Screening films that contain titanium for a prescribed density of states near the Fermi level

Calculations with PBEsol in VASP 6.6.1 are used to search 11 films that contain titanium for one with a density of states near the Fermi level of 0.953 states/eV per atom, within 0.030 states/eV per atom. Only one candidate is calculated at a time.

Earlier calculations give the mean nearest-neighbour distance of the candidates, which is tabulated below.

| candidate | crystal structure | film | mean nearest-neighbour distance (Å) |
|---|---|---|---|
| ZrTiNbN3(110) | I4mm | 8.8 Å | 2.1050 |
| TiNbC2(110) | P4/mmm | 8.8 Å | 2.1177 |
| Ti2Al3Ir3(111) | – | 9 Å, Ir at the surface | 2.5712 |
| Ti2Pd3(001) | Cmcm | 6.8 Å | 2.5628 |
| TiPd3(111) | Cu3Au type | 4.5 Å | 2.5192 |
| ZrTiN2(001) | Pmmn | 12.4 Å | 2.1318 |
| Ti2Zn(001) | I4/mmm | 5.4 Å | 2.6873 |
| Ti3TaAl6Ni2(100) | P2/m | 20.2 Å | 2.5472 |
| Ti2CN(110) | P4/mmm | 10.6 Å | 2.0578 |
| HfTiSi2(11-20) | R-3m | 5.7 Å | 2.5096 |
| Ti2Ag2SiGe(100) | Pmn2_1 | 5.7 Å | 2.5459 |

The selection is guided by earlier results for films that contain titanium, in which a larger mean nearest-neighbour distance mostly accompanies a higher density of states near the Fermi level.

For TiPd3(111), taken first, the density of states near the Fermi level comes out as 0.916 states/eV per atom. As the result is too low, Ti3TaAl6Ni2(100) is taken next, its mean nearest-neighbour distance of 2.5472 Å being larger. The calculation gives 0.722 states/eV per atom. For Ti3TaAl6Ni2(100), the value departs from the target instead of approaching it, which shows that the mean nearest-neighbour distance is not the only factor. The search goes on. Since the result falls short of the target, the next candidate should have a larger mean nearest-neighbour distance. Ti2Zn(001) is chosen (2.6873 Å), and 2.581 states/eV per atom is obtained. Drawing a straight line through the two most recent results places the target near a mean nearest-neighbour distance of 2.5646 Å. The candidate closest to this is Ti2Pd3(001) (2.5628 Å), which yields 0.973 states/eV per atom. The crystal sought has thus been found, after four runs.